A lattice parameter a of 6.25 Å, to within 0.03 Å, is the aim of a search among 15 crystals with the half-Heusler structure that contain gold. Candidates are calculated one at a time with MACE-MPA-0 in MACE.

Known values of the mean atomic mass are given for all candidates in the following table.

```
candidate  mean atomic mass (u)
MnAuSb                    124.6
LuAuSn                    163.5
YAuPb                     164.4
HoAuSn                    160.2
ScAuSn                    120.2
ZnGaAu                    110.7
GdAuSn                    157.6
ErAlAu                    130.4
ScAlAu                     89.6
LuAlAu                    133.0
ScAuGe                    104.9
YAuSn                     134.9
MgAlAu                     82.8
MgAuSn                    113.3
ZnAlAu                     96.4
```

Among crystals with the half-Heusler structure that contain gold, a larger lattice parameter a is mostly seen where the mean atomic mass is higher, according to earlier results. This guides the selection.

The search starts with ZnAlAu, giving 6.08 Å. The value lies below the target. The next candidate, MgAuSn, has a higher mean atomic mass (113.3 u) and yields 6.51 Å. The last two results, joined by a straight line, suggest a mean atomic mass of about 103.1 u. Among those left, ScAuGe (104.9 u) is closest, and it gives 6.27 Å. The target is met by this crystal, so no further candidates are examined.